Among 10 crystals of space group I222, which has a density of 4.7 g/cm³, within 0.1 g/cm³? To find out, we calculated the density of one candidate at a time with PBEsol in GPAW. The table below lists the mean atomic mass of each candidate, which is already known.

| candidate | mean atomic mass (u) |
|---|---|
| GaInS2 | 62.17 |
| ZrHf4SnO12 | 61.99 |
| BaTiAg2Se4 | 89.60 |
| AlGaIn2Te4 | 104.59 |
| GaIn2TlTe4 | 126.77 |
| GaInSe2 | 85.62 |
| Na4ZnCdS4 | 39.80 |
| K4CrCuS4 | 40.02 |
| Al2GaInTe4 | 93.61 |
| GaInTe2 | 109.94 |

Earlier results for crystals of space group I222 show that those with a higher mean atomic mass mostly have a higher density. We use this to guide the choice of candidates. The first candidate is ZrHf4SnO12, whose density comes out as 4.2 g/cm³. This is too low, so the next candidate should have a higher mean atomic mass. We chose GaInS2, with a mean atomic mass of 62.17 u, which gives 4.7 g/cm³. This crystal therefore meets the requirement, and no further candidates need to be calculated.